**Which biaxial strain in the (0001) plane gives Se (P3_121) the wanted mean nearest-neighbour distance**

This exercise finds the biaxial strain in the (0001) plane giving Se (P3_121) a mean nearest-neighbour distance of 2.4455 Å, within 0.0006 Å. All runs are PBE+D3 calculations in Quantum ESPRESSO. Only the settings -2.4, -1.6, -0.8 and 0 % are available for runs.

We start at 0 % and obtain 2.4340 Å. The first result, taken at an end of the range, was too low. This leaves only one direction open. Running with −0.8 % gives 2.4377 Å. The linear estimate from the last two runs is about −2.49 %. We use the closest setting, −2.4 %, and get 2.4454 Å. This meets the target of 2.4455 Å within the tolerance, and the search stops.